# A transverse speed of sound to order: choosing from crystals that contain bismuth

The task: find among 9 crystals that contain bismuth one whose transverse speed of sound is 3.3 km/s, within 0.1 km/s. I worked through the candidates one at a time with SevenNet-l3i5 in SevenNet 0.13.0.

Each candidate's mean atomic mass was available before the search:

```
candidate     structure  mean atomic mass (u)
Sr2FeBiO6        P4/mmm                  53.6
MnNiBi2           P-3m1                 132.9
KSn2BiO6           Amm2                  58.1
Ba2Bi2Se3O2        C2/m                 106.8
B4BiP3             Amm2                  43.1
LuScAlBiO6           R3                  55.2
Ba2PbBiO6          C2/m                  78.7
LiHfTiBiO6           R3                  53.8
AlGaIn4Bi4P2       C222                 121.2
```

Earlier results offer a useful hint for crystals that contain bismuth. Those with a higher mean atomic mass mostly have a lower transverse speed of sound, so I chose with that in mind.

1. The search opens with KSn2BiO6, whose transverse speed of sound turns out to be 3.1 km/s.
2. The value is too low, so the next candidate has a lower mean atomic mass: LiHfTiBiO6, at 53.8 u, giving 2.5 km/s.
3. The rule of thumb failed for LiHfTiBiO6, whose result moved away from the target. So the mean atomic mass is only part of the picture, and I continued. Since the value is too low, I chose B4BiP3, with a mean atomic mass of 43.1 u, which is lower. The result is 4.3 km/s.
4. A straight line through the last two results puts the target at a mean atomic mass of about 49.0 u. Of the remaining candidates, Sr2FeBiO6 comes nearest (53.6 u), and it gives 3.3 km/s.

This is the crystal I was looking for, and the search ends after four runs.